At which biaxial strain in the (001) plane does the minimum direct gap of Si3GeO8 (Cmmm) reach 6.31 eV, within 0.04 eV? Calculations with GLLB-SC in GPAW 26.7.0 answer this. The geometries are those obtained by relaxing each crystal with PBEsol. Runs can only be done at -1.5, 0, +1.5 and +3 %. Nothing in between is available.

Starting at 0 %, the calculation returns 6.42 eV. This is too high, and a single run does not show which way to go. A second run at +1.5 % gives 6.22 eV. The target lies between the results for 0 % and +1.5 %, two neighbouring settings, but neither result is within the tolerance. The closest is +1.5 %, with 6.22 eV. A straight line between the two results reaches 6.31 eV at about +0.8 %.